# Biaxial strain in the (010) plane as a route to a target band gap in SnSiO4 (Cmmm)

For SnSiO4 (Cmmm), the aim is a band gap of 3.702 eV, within 0.020 eV, and the biaxial strain in the (010) plane needed for it is sought through calculations with HSE06 in PySCF 2.15.1. Before these calculations, the structures were relaxed with another method, PBEsol. Runs could be performed at 0, +0.5, +1 and +1.5 % and at no other settings.

To begin with, a run at +1 % gives 3.417 eV.
The value falls short of the target, and with only one run the direction is unknown. A second run at +0.5 % gives 3.549 eV.
On a straight line through the two latest results, the target falls at about -0.08 %, and the run at 0 %, the nearest available setting, gives 3.694 eV.
The result falls within the tolerance, which concluded the search.